Let's search 10 crystals of space group R3m that contain oxygen for one whose band gap comes to 3.448 eV, within 0.100 eV, calculating one candidate at a time with PBEsol in SIESTA.

Earlier calculations have the mean nearest-neighbour distance for all the candidates, listed below.

```
candidate,mean nearest-neighbour distance (Å)
Zn4SnO5,2.00
ScAlCdO4,2.04
MgCdO2,2.04
AlCuSO,2.18
CoPdSeO,2.06
NaHO,1.39
CoPtSeO,2.05
Zn4CdO5,1.98
BaTiO3,2.07
KHO,1.49
```

Going by earlier results for crystals of space group R3m that contain oxygen, those whose mean nearest-neighbour distance is larger mostly have a band gap that is smaller. That steers the next pick. We start with CoPtSeO, whose band gap comes out as 0.000 eV. This undershoots. The search turns to NaHO, whose mean nearest-neighbour distance is smaller at 1.39 Å. The result is 3.410 eV. So this is the crystal we were looking for.